Among 8 films with (10-10) faces, I looked for one with an electron affinity of 3.82 eV, within 0.04 eV, calculating the electron affinity with PBE+D3(BJ) in SIESTA 5.4.2 for one candidate at a time. For the structures themselves, I relied on an earlier relaxation with PBEsol. From earlier calculations, the band gap of every candidate is already known. The values are as follows.

```
candidate          crystal structure    film  band gap (eV)
AlP(10-10)                  wurtzite   6.7 Å          1.827
CdO(10-10)                  wurtzite   9.4 Å          0.468
GaInO3(10-10)               P6_3/mmc   8.6 Å          1.181
AlInCu2O4(10-10)               P-3m1   8.0 Å          0.522
GaSb(10-10)                 wurtzite   7.5 Å          0.613
ZnTe(10-10)                 wurtzite  11.1 Å          2.011
CdSe(10-10)                 wurtzite  11.2 Å          1.389
In6SbAs2P3(10-10)               P31m  19.2 Å          0.671
```

In earlier results for films with (10-10) faces, the band gaps and electron affinities mostly move in opposite directions, a larger band gap going with a smaller electron affinity. I used this when choosing among the candidates.

The search began with AlInCu2O4(10-10), which gave 4.34 eV.

To bring the value down, the next crystal needed a larger band gap. I took GaInO3(10-10), with 1.181 eV, and the result was 4.83 eV.

With GaInO3(10-10) the result moved the wrong way, contrary to expectation from the band gap. Other factors evidently play a part, and I carried on with the search. As the value was too high, I moved to ZnTe(10-10), whose band gap of 2.011 eV is larger. It gave 3.06 eV.

Joining the last two results by a straight line suggests a band gap of about 1.655 eV. I took AlP(10-10) (1.827 eV), the nearest of those left, and obtained 3.82 eV.

The search can stop here, as this crystal matches the target value, 3.82 eV.